Finding a crystal with a given formation energy among crystals of 5 elements

Among 11 crystals of 5 elements, which one has a formation energy of -0.4931 eV/atom, within 0.1000 eV/atom? To answer this, we calculate the formation energy with PBEsol in Quantum ESPRESSO 7.5, one candidate after another.

Each candidate's volume per atom is available from earlier calculations. These values appear in the table that follows.

```
candidate,volume per atom (Å³)
La2Y2Sc3AlO12 (P-4),12.0
Zn2Al2GaInO8 (C2/m),10.5
AlIn4SbAs2P2 (C2),26.9
HfZnGeSnO6 (R3),12.1
In4Cu2AsPSe4 (C222),24.9
HfTi2VSi4Ge4 (C222),14.8
MgGa3InCdO8 (R3m),11.5
KSrNbBiO6 (F-43m),14.4
BaSrZrRuO6 (Pmmm),13.2
CsCaHfNbO6 (F-43m),13.6
AgAuHg2Te2I2 (Pmc2_1),32.6
```

Earlier results for crystals of 5 elements show a pattern. Those with a larger volume per atom mostly have a higher formation energy. This guides the choice of candidates. First, CsCaHfNbO6 is calculated. Its formation energy is -2.8790 eV/atom. Too low. We move to a larger volume per atom and select AlIn4SbAs2P2, with 26.9 Å³. There the value is -0.2157 eV/atom. On a linear estimate, the target corresponds to a volume per atom of about 25.5 Å³. The nearest remaining candidate is In4Cu2AsPSe4, with a volume per atom of 24.9 Å³. It yields -0.3308 eV/atom. The result lies above the target. We therefore turn to a crystal with a smaller volume per atom: HfTi2VSi4Ge4, at 14.8 Å³. Its value is -0.5114 eV/atom. With this result the target is met. The search ends here.